## Finding the biaxial strain in the (0001) plane that gives Sb2Te2S (R3m) the wanted band gap

Our question is this: which biaxial strain in the (0001) plane brings the band gap of Sb2Te2S (R3m) to 0.32 eV, to within 0.01 eV? To find out, we run calculations with PBE+D3(BJ) in VASP. One practical point before we go on: calculations can be done only at 0, +0.75, +1.5 and +2.25 %.

We start at 0 % and get 0.44 eV. Here is what we know so far: the first run used the end of the range, and its value is too high. The remaining settings all lie on one side of it. Trying +0.75 % next, we get 0.39 eV. A linear estimate based on the last two runs points to about +1.80 %. At +1.5 %, the nearest available setting, the result is 0.32 eV. Good, that lies within the tolerance of the target value. The search ends here.

Here are all the runs from this walkthrough, shown in the order we ran them.

| strain (%) | band gap (eV) |
|---|---|
| 0 | 0.44 |
| 0.75 | 0.39 |
| 1.5 | 0.32 |